Solution: the biaxial strain in the (11-20) plane needed for a given mean nearest-neighbour distance of MgZnCdO3 (P3m1)

At which biaxial strain in the (11-20) plane does the mean nearest-neighbour distance of MgZnCdO3 (P3m1) reach 2.144 Å, within 0.002 Å? Calculations with PBEsol in VASP answer this. Runs are possible at -2, -1, 0, +1 and +2 % and at no other setting.

The search begins with a run at +1 %, which gives 2.167 Å. The value so far is too high. Since stretching a crystal usually moves its atoms apart, the next setting to try is 0 %, which gives 2.166 Å. The result improved without reaching the target. Continuing in the same direction to -1 % yields 2.144 Å. This is within the tolerance of the target, so the search ends here.

The table below lists every run described above, in the order in which it was made.

| strain (%) | mean nearest-neighbour distance (Å) |
|---|---|
| 1 | 2.167 |
| 0 | 2.166 |
| -1 | 2.144 |